Goal: find the biaxial strain in the (001) plane that gives ScAlIn2N4 (P2/m) a density of 6.558 g/cm³, to within 0.020 g/cm³. Each run is a PET-OMAD-S calculation in UPET. The available settings are -2, -1, 0, +1 and +2 %. No other settings can be run.

Starting at 0 % yields 6.642 g/cm³. So far the result is too high. We know that stretching a crystal usually lowers its density. This points to +2 %, which gives 6.458 g/cm³. A straight line through the last two runs reaches the target near +0.9 %. The closest available setting is +1 %, which gives 6.550 g/cm³. This is within the tolerance, so the search ends.